# Search over biaxial strain in the (001) plane for a target density of BaTiO3 (cubic perovskite)

Target: a density of 5.73 g/cm³ for BaTiO3 (cubic perovskite), within 0.01 g/cm³. Parameter: biaxial strain in the (001) plane. Method: PBE in GPAW. Runs are limited to -1.2, 0, +1.2 and +2.4 %.

The search starts at 0 %, with a result of 5.91 g/cm³. Stretching a crystal usually lowers its density, and the value so far is too high. The next run accordingly uses +1.2 % and yields 5.82 g/cm³. A straight line through the last two runs reaches the target at about +2.4 %. The nearest available setting is +2.4 %, which gives 5.73 g/cm³. The result is within the tolerance, so no further runs are needed. Total: three runs.